Finding the biaxial strain in the (010) plane that gives B6PN5 (Cm) a chosen volume per atom

At which biaxial strain in the (010) plane does the volume per atom of B6PN5 (Cm) reach 7.017 Å³, within 0.020 Å³? Calculations with r2SCAN+D3(BJ)-ATM in the unnamed code answer this. Calculations are available only at -2, -1, 0, +1 and +2 %.

Starting at 0 %, the value is 6.781 Å³. The value so far is too low. Since stretching a crystal usually gives it more volume, the next setting is +1 %, which gives 6.901 Å³.

The last two runs, joined by a straight line, point to about +2.0 %. At +2 %, the nearest available setting, the value is 7.023 Å³. This is within the tolerance, so the search ends after three runs.